Calculations with VASP at the r2SCAN level are used to find the biaxial strain in the (100) plane at which GeO2 (rutile) has a volume per atom of 9.26 Å³ ± 0.01 Å³. No runs are provided outside the set -1, 0, +1 and +2 %.

At 0 %, the first calculation yields 9.35 Å³.

-1 % is chosen next. The value so far is too high, and stretching a crystal usually gives it more volume. The run with -1 % gives 9.26 Å³. With 9.26 Å³ at -1 %, the target of 9.26 Å³ is met after two runs.